**Pressure needed for a chosen elastic constant C44 in GeO2 (rutile)**

Question: at which pressure does the elastic constant C44 of GeO2 (rutile) reach 149.43 GPa, within 0.90 GPa? We answer this with PBEsol calculations in VASP. Runs can be done at 0, 4, 8 and 12 GPa and nowhere else. Any answer has to come from one of these settings.

Run 1 is at 8 GPa and gives 154.81 GPa. Too high so far. We do not yet know which way to move, so we test 12 GPa. This gives 160.72 GPa. A straight line through the last two points hits the target near 4.4 GPa. Running at 4 GPa, the closest setting, gives 148.81 GPa. This value is close enough to the target of 149.43 GPa. The search took three runs.